At which biaxial strain in the (0001) plane does the mean nearest-neighbour distance of Hg3SO6 (P3_121) reach 1.8060 Å, within 0.0010 Å? To answer this, we ran PET-OMat-S+D3(BJ) calculations in UPET. The available runs cover -1.2, 0, +1.2 and +2.4 %, and nothing in between or beyond.

The first run, at −1.2 %, gives 1.7982 Å. The value so far is too low. Since stretching a crystal usually moves its atoms apart, the next setting to try is +1.2 %, which gives 1.8154 Å. From the last two runs, a linear estimate gives roughly −0.1 %. The next run is at 0 %, the nearest available, and gives 1.8061 Å. This lands within the tolerance around the target of 1.8060 Å, so no further runs are needed.